At what biaxial strain in the (010) plane does the density of PdPt3Ge4 (Pm) reach 12.63 g/cm³, to within 0.01 g/cm³? We answer this with calculations using PET-OMAD-S in UPET 0.3.1. The runs are restricted to 0, +0.75, +1.5 and +2.25 %, and no other settings can be used.

The first calculation is made at +1.5 % and gives 12.57 g/cm³.

At this stage the value is too low. We know that stretching a crystal usually lowers its density, so we move to +0.75 % and obtain 12.63 g/cm³. This is within the tolerance, so the search stops here.